Tuning the lattice parameter a of TaS2 (single layer) by share of S replaced by Se

This entry seeks the share of S replaced by Se at which TaS2 (single layer) has a lattice parameter a of 3.344 Å. A deviation of 0.005 Å is accepted. The runs use PBEsol in VASP. The permitted settings are 0, 16.7, 66.7, 83.3 and 100 %. Runs at other settings are not possible.

Run one is at 83.3 %. It gives 3.421 Å. The value is too high. One run gives no direction. The second run, at 100 %, yields 3.437 Å.

A straight line through the last two runs reaches the target at about 3 %. The nearest available setting is 0 %. It gives 3.327 Å. A linear estimate from the last two runs puts the target near 15 %. The run is made at 16.7 %, the closest setting. The result is 3.345 Å. The tolerance is met. The search is complete after four runs.